Using PBE0 in the unnamed code, I calculated the band gap for one candidate at a time, to find which of 16 crystals of three elements reaches 1.84 eV within 0.30 eV. The structures were not relaxed in these calculations but had been relaxed with PBEsol before. Each candidate's mean atomic mass, known in advance, is given below:

| candidate | mean atomic mass (u) |
|---|---|
| LuCrO3 (Pnma) | 55.0 |
| AlGa4Sb5 (R3m) | 91.5 |
| Hf2TiO6 (P-3m1) | 55.6 |
| CrAgS2 (R3m) | 56.0 |
| Pb6TeSe5 (P-6m2) | 147.1 |
| ScTaO4 (I-4m2) | 48.3 |
| GaAlP2 (P-4m2) | 39.7 |
| Sc4InN5 (R-3m) | 36.5 |
| LuYF6 (P2/m) | 47.2 |
| ZrHf2O6 (Immm) | 60.5 |
| ZrTiO4 (I-4m2) | 33.8 |
| InTlTe2 (I4/mcm) | 143.6 |
| LaLuF6 (P2/m) | 53.5 |
| ScAsO4 (I-4) | 30.6 |
| YTlTe2 (I4/mcm) | 137.1 |
| MnCdSe2 (Cm) | 81.3 |

To choose the next candidate, I relied on earlier results for crystals of three elements: those with a higher mean atomic mass mostly show a smaller band gap.

The search began with ZrHf2O6, which gave 5.97 eV. As the value was too high, I moved to YTlTe2, whose mean atomic mass of 137.1 u is higher. It gave 1.68 eV. This is the crystal sought. The search took two runs in total.